**Finding the pressure that gives NaLiNb2O6 (R3) the lattice parameter c we want**

This example shows how to search for the pressure that brings the lattice parameter c of NaLiNb2O6 (R3) to 13.5437 Å, within 0.0100 Å. Each run is a PET-OMAD-S calculation in UPET 0.3.1. Only the following settings are available for the runs: 0, 2, 4 and 8 GPa.

We begin at 0 GPa, which gives 13.8128 Å.
So far the value is too high. Since pressure usually shortens the lattice parameters, the next setting to try is 2 GPa, which gives 13.7361 Å.
If we draw a straight line through the last two results, it meets the target at roughly 7.0 GPa. We therefore run at 8 GPa, the closest available setting, and get 13.5451 Å.
This is within the tolerance, so the search ends here.